Using r2SCAN in VASP, we calculate the elastic constant C33 of 14 crystals that contain arsenic one after the other until one reaches 409 GPa within 10 GPa. The table below lists the mean nearest-neighbour distance for every candidate, taken from earlier calculations.

```
candidate   structure  mean nearest-neighbour distance (Å)
Al2InSbAs2       P3m1                                 2.55
In6SbAs5         P3m1                                 2.66
Al2SbAs         P-4m2                                 2.54
Ga4SbAs2P       P-42m                                 2.45
Ga4AsP3         I-42m                                 2.37
InBAsN           P3m1                                 1.85
Ga2SbAs          P3m1                                 2.51
MgAs2O6       P-42_1m                                 1.78
Ga2CdSnAs4      I-42m                                 2.52
AlIn2AsP2        P3m1                                 2.48
In3SbAs2        I-4m2                                 2.69
NbPbAsO6         P312                                 1.94
Al3GaSbAs3        R3m                                 2.49
BaAgAs       P6_3/mmc                                 2.94
```

The choice of the next candidate follows a trend seen in earlier results for crystals that contain arsenic: a larger mean nearest-neighbour distance mostly comes with a lower elastic constant C33.

1. We take InBAsN first and obtain an elastic constant C33 of 329 GPa.
2. We are below the target and move to MgAs2O6, whose mean nearest-neighbour distance of 1.78 Å is smaller. This gives 407 GPa.

This crystal matches the target 409 GPa and ends the search after two runs.